The question is which of 11 crystals of space group R3m has a mean nearest-neighbour distance of 3.01 Å, within 0.04 Å. The mean nearest-neighbour distance was calculated for one candidate at a time, with r2SCAN+rVV10 in VASP 6.6.1. The candidates and their known mean atomic masses are as follows.

```
candidate,mean atomic mass (u)
SbAsTe2Se,106.2
Sn2C3,54.7
InGe2SbTe5,113.3
NbSiSnC,62.9
GeS,52.3
Si7Ge2C5,28.7
K4CdAsP,53.5
AlSbAsP,63.7
GaInSe2,85.6
MgZnO2,30.4
GeBiSbTe4,130.5
```

The choice of the next candidate is guided by earlier results for crystals of space group R3m, in which a higher mean atomic mass mostly coincided with a larger mean nearest-neighbour distance.

The calculation for SbAsTe2Se, the first candidate, gives 2.89 Å. That is too low, so the next candidate should have a higher mean atomic mass: InGe2SbTe5, at 113.3 u. It gave 2.90 Å. Since the result is below the target, I chose a crystal with a higher mean atomic mass, namely GeBiSbTe4 (130.5 u), which gave 3.00 Å. At 3.00 Å, GeBiSbTe4 satisfies the target of 3.01 Å, after three runs in total.